At which biaxial strain in the (111) plane does the isotopically pure lattice thermal conductivity at 300 K of ScNiSb (half-Heusler) reach 12.0 W/(m K), within 0.1 W/(m K)? Calculations with PET-OMat-S in UPET answer this. Calculations can be done at -0.5, 0, +0.5 and +1 % and at no other setting.

The first run, at 0 %, gives 12.8 W/(m K).

The result exceeds the target, and a single run gives no direction. A second run at +1 % yields 11.2 W/(m K).

A linear estimate from the last two runs puts the target at about +0.50 %. The nearest available setting, +0.5 %, gives 12.0 W/(m K).

The result lies close enough to 12.0 W/(m K), so the search stops after three runs.